The aim here is to find the strain along [110] under uniaxial stress at which BeO (P4_2/mnm) has a transverse strain of 0.21 %, give or take 0.04 %, using calculations with PBEsol in the unnamed plane-wave code. Only certain settings are open to the calculations here, namely -2, -1, +1 and +2 %.

The opening run is made at -2 % and returns 0.40 %. At this point the value is too high. It is well established that a crystal that is stretched in one direction usually shrinks across it, so +1 % is the sensible next step. It gives -0.19 %. The linear estimate from the two latest runs is about -1.0 %. Running at -1 %, the nearest possible setting, gives 0.20 %. That is within the tolerance, so the search stops here.